The pressure at which the Young's modulus of SiC (zinc blende) reaches 431.33 GPa, within 1.00 GPa, is sought here by calculations with PET-OMAD-S in UPET. The settings considered here are restricted to 0, 2, 4 and 8 GPa.

A first calculation at 0 GPa gives 409.33 GPa. The first calculation used the setting at one end of the range and gave a value below the target. The search was accordingly restricted to the remaining side, where 4 GPa yielded 420.71 GPa. From a straight line through the two most recent results, the target is expected at about 7.7 GPa. The run is made at 8 GPa, the nearest available setting, and gives 430.92 GPa. The target of 431.33 GPa is thus reached at 8 GPa, with 430.92 GPa.